# Worked exercise: searching crystals that contain germanium for a given formation energy

Calculations with SevenNet-l3i5 in SevenNet, one candidate at a time, are used to find which of 10 crystals that contain germanium has a formation energy of -0.357 eV/atom, within 0.030 eV/atom. From earlier calculations we already know the volume per atom of every candidate. These values are collected in the following table.

| candidate | structure | volume per atom (Å³) |
|---|---|---|
| SrCu2Ge2 | I4/mmm | 18.903 |
| Mn6GeSn | P4/mmm | 13.538 |
| RuGe | C2/m | 15.845 |
| Si2GeSn | Cm | 25.008 |
| IrGe | C2/m | 16.209 |
| CuAgGeTe3 | Cm | 29.891 |
| SrAl2Ge2O8 | P-3 | 15.105 |
| Ni4Si3Ge | R3 | 11.904 |
| Sc2CuGeN4 | P-6m2 | 12.278 |
| SiGe4Sn | C2 | 22.756 |

For crystals that contain germanium, earlier results suggest that the formation energy tends to be higher when the volume per atom is larger. We let this guide the search. The first candidate is Mn6GeSn, and its formation energy comes out as 0.032 eV/atom. Since the value is too high, we look for a smaller volume per atom. Ni4Si3Ge, at 11.904 Å³, gives -0.368 eV/atom. We have found the crystal we were looking for, which ends the search.